Which biaxial strain in the (0001) plane gives GdScIn (P6_3/mmc) a mean nearest-neighbour distance of 3.099 Å, within 0.003 Å? Each run is a MACE-MPA-0 calculation in MACE. The available settings are -1.6, -0.8, 0, +0.8 and +1.6 %, and no runs can be made at other values.

First run at 0 %: 3.128 Å. The last result is too high, and stretching a crystal usually moves its atoms apart. The next run therefore uses -1.6 % and gives 3.101 Å. Result at -1.6 %: 3.101 Å, which meets the target.